Calculations with PET-OMat-S+D3(BJ) in UPET determine the strain along [010] under uniaxial stress that brings the transverse strain of W4Se5S3 (Cm) to -0.34 % within 0.06 %. Runs are possible only at -3, -1.5, +1.5 and +3 %.

The first run, at -3 %, gives 0.63 %.

-1.5 % comes next, because the value is too high and a crystal that is stretched in one direction usually shrinks across it. It yields 0.32 %.

A straight line through the last two runs reaches the target at about +1.7 %. The nearest available setting, +1.5 %, gives -0.32 %.

That matches -0.34 % within tolerance, and the search stops here, after three runs.